Finding the uniaxial strain along z at which PtS (P4_2/mmc) reaches a target band gap

The band gap of PtS (P4_2/mmc) should come to 0.74 eV, within 0.01 eV. Calculations in the unnamed plane-wave code with PBEsol show at which uniaxial strain along z this happens. Runs are possible only at -3, -2.4, -1.8, -1.2, -0.6 and 0 %.

At 0 %, the first result is 0.52 eV. The first run uses the setting at one end of the range and gives a value that is too low. Only settings on one side remain, so −1.8 % comes next. It gives 0.69 eV.

A straight line through the last two results puts the target at roughly −2.33 %. At −2.4 %, the nearest setting available, the value is 0.74 eV. With this result inside the tolerance, the search ends. It takes three runs in all.